# Which strain along [001] under uniaxial stress gives NaSn3 (Cu3Au type) the uniaxial stress we want?

At which strain along [001] under uniaxial stress does the uniaxial stress of NaSn3 (Cu3Au type) reach -0.723 GPa, within 0.070 GPa? I answer this with MACE-MPA-0 calculations in MACE. Runs are available at -2.4, -1.2, +1.2 and +2.4 % and at no other setting.

I start at -1.2 % and get -0.354 GPa. The current result is too high. I use the fact that more stretching needs more tensile stress to choose the side, and run -2.4 %. The result is -0.685 GPa. That is close enough to -0.723 GPa, and the search ends.